Choosing a crystal with a set effective electron mass from a group of crystals of space group P-4m2

This search looked for a crystal among 16 crystals of space group P-4m2 with an effective electron mass of 0.704 mₑ, within 0.020 mₑ. The effective electron mass was computed one candidate at a time, with LDA in GPAW. Before the search, the minimum direct gap of each candidate was collected from earlier calculations:

| candidate | minimum direct gap (eV) |
|---|---|
| Al2SbAs | 0.7 |
| Hf3SnO8 | 2.8 |
| AlGa2InAs4 | 0.4 |
| Al2AsP | 1.3 |
| B2SbP | 0.7 |
| CaZnO2 | 2.0 |
| HfGeO4 | 1.2 |
| YGaN2 | 1.9 |
| MgHgS2 | 1.1 |
| CsMgAgSe2 | 0.5 |
| Hf4TiSi2SnO16 | 3.8 |
| Mg3HgS4 | 1.8 |
| Zn2TeSe | 0.9 |
| Al3CuAs2Te2 | 0.8 |
| CdZnS2 | 1.4 |
| Na2MgZnAs2 | 0.6 |

Among crystals of space group P-4m2, a larger minimum direct gap had mostly come with a larger effective electron mass in earlier results, so this trend was followed when picking candidates.

The search began with B2SbP. Its effective electron mass came out as 0.310 mₑ. Because the result was too low, the search turned to a larger minimum direct gap. CaZnO2, with a minimum direct gap of 2.0 eV, gave 0.324 mₑ. The value was too low. The next candidate therefore had a larger minimum direct gap: Hf4TiSi2SnO16, with 3.8 eV, which gave 0.709 mₑ. This was the crystal that was being looked for, so the search ended.